The task is to find, among 12 films that contain gallium, one with an ionisation energy of 8.3 eV, within 0.1 eV. Candidates are calculated one by one with WC in GPAW 26.7.0. Structure relaxation was done separately, with PBEsol. We start from earlier calculations of the band gap. The table gives it for every candidate.

| candidate | crystal structure | film | band gap (eV) |
|---|---|---|---|
| LiGaO2(11-20) | R-3m | 4.4 Å | 2.041 |
| Ga4SbAsN2(11-20) | – | 7 Å, Sb at the surface | 0.568 |
| AlGaO3(11-20) | R3c | 7.3 Å | 2.274 |
| Ga3InSbAs3(010) | Cm | 8.3 Å | 0.918 |
| GaBSb2(11-20) | R3m | 8.0 Å | 0.369 |
| GaPO4(100) | I-4 | 4.9 Å | 3.071 |
| GaIn2P3(010) | Imm2 | 12.1 Å | 1.130 |
| Ga2O3(100) | C2/m | 11.9 Å | 2.113 |
| Ga3As2P(100) | Pmn2_1 | 5.9 Å | 0.225 |
| AlGaPN(11-20) | P3m1 | 8.6 Å | 1.090 |
| GaInN2(010) | – | 12 Å, In at the surface | 0.557 |
| GaIn2As2P(010) | Cm | 6.2 Å | 0.417 |

For films that contain gallium, band gap and ionisation energy mostly rise together in earlier results. A larger band gap thus points to a higher ionisation energy. This rule is limited to films that contain gallium. Ga2O3(100) is calculated first and gives 7.2 eV. The value falls short. A larger band gap should help, so GaPO4(100) (3.071 eV) is next. It gives 8.2 eV. Its result meets the target of 8.3 eV. This crystal is the answer.